# Searching crystals of space group P2_1/m for a target Young's modulus

Which of 8 crystals of space group P2_1/m has a Young's modulus of 45.91 GPa, within 0.40 GPa? We calculate the Young's modulus for one candidate at a time, using PBE+D3(BJ) in the unnamed code.

Below is the formation energy of each candidate. These numbers are from earlier calculations.

| candidate | formation energy (eV/atom) |
|---|---|
| SiGeSe2S2 | -0.372 |
| GeSnSe2S2 | -0.322 |
| BiSbS3 | -0.420 |
| Ga3InSe4 | -0.525 |
| CdBiClO2 | -1.263 |
| ZnSn2O3 | -1.214 |
| CdBiBrO2 | -1.216 |
| BiSbTe2Se | -0.219 |

The choice was guided by earlier results for crystals of space group P2_1/m. In that group, those with a higher formation energy mostly have a higher Young's modulus.

For BiSbTe2Se, the first candidate, we get 55.52 GPa. The result is above the target. The next candidate should have a lower formation energy. We choose ZnSn2O3, at -1.214 eV/atom. It gives 46.05 GPa. This result is within the tolerance, so the search is over. This is the crystal we wanted.